Among 14 crystals of space group P6_3mc, the one sought has a minimum direct gap of 2.721 eV, allowing 0.100 eV. Its minimum direct gap is obtained candidate by candidate with r2SCAN in VASP 6.6.1. Each candidate's formation energy, taken from earlier calculations, is shown in the following table.

```
candidate	formation energy (eV/atom)
MgZn4O5	-1.92
SnSiO4	-2.18
Cd4HgSe5	-0.65
ZnTe	-0.56
Sc2BN3	-1.15
Zn3SeS2	-0.92
NaMgP	-0.60
TaGaC2	0.14
ZnS	-0.98
RbCdBr3	-1.55
HfC	-0.63
CaAlPO	-2.15
LiBeSb	-0.34
Ca2SiO4	-3.12
```

Within crystals of space group P6_3mc, earlier results link a higher formation energy to a smaller minimum direct gap in most cases, which guides the choice of candidates.

1. Starting with RbCdBr3 gives 3.426 eV.
2. Since the result exceeds the target, ZnS follows, its formation energy being higher at -0.98 eV/atom. The result is 2.757 eV.

Here the crystal that was looked for is found, and no further candidates are needed.